Identifying a crystal with a prescribed band gap among crystals that contain tin

We searched among 15 crystals that contain tin for one with a band gap of 3.293 eV, within 0.100 eV, calculating the band gap with LDA in VASP for one candidate at a time. Structural relaxation had been carried out separately with r2SCAN before the properties were computed.

The table below gives the known mean atomic mass for every candidate.

```
candidate           mean atomic mass (u)
Mg3Sn (P6_3/mmc)                    47.9
W3SnO8 (Immm)                       66.5
Sc2TiSnO7 (Cm)                      33.5
TiSnO3 (P4mm)                       42.9
SnPb3Te2Se2 (C2/m)                 144.2
HgSn3Se4 (R-3m)                    109.1
V5Sn (Cmmm)                         62.2
Si2SnO6 (C2)                        30.1
Cu2SnTe3 (Imm2)                    104.8
TiSnS4 (P-4m2)                      49.1
Si4Sn3C (Pm)                        60.1
Ba2TiSnO6 (P4/mmm)                  53.7
MgGeSnO5 (Amm2)                     37.0
Ni3Sn3Bi (Cm)                      105.9
GeSnTe2 (Cm)                       111.6
```

Among crystals that contain tin, earlier results indicate that a higher mean atomic mass is mostly accompanied by a smaller band gap. This relation was used to select the next candidate. We began with Ni3Sn3Bi, for which the calculation yields 0.000 eV. The value falls short of the target, and we therefore selected Si2SnO6, whose mean atomic mass of 30.1 u is lower. Its calculation gives 3.316 eV. This candidate is accordingly the crystal in question, which brought the search to an end.